We sought the pressure at which the change in volume per atom of Al2B3PN4 (Cm) reaches -7.3 % to within 0.3 %, using rev-vdW-DF2 calculations in VASP. Runs are available at 1.5, 3, 4.5 and 6 GPa and at no other settings.

The first run was performed at 3 GPa and gave -4.2 %.

The value is too high, and one point alone does not indicate the direction of the trend. A second run at 6 GPa gave -7.5 %.

The result is within the tolerance, and no further runs were needed. In total the search took two runs.

An interpolation between the runs indicates that -7.3 % itself would be obtained at roughly 5.82 GPa.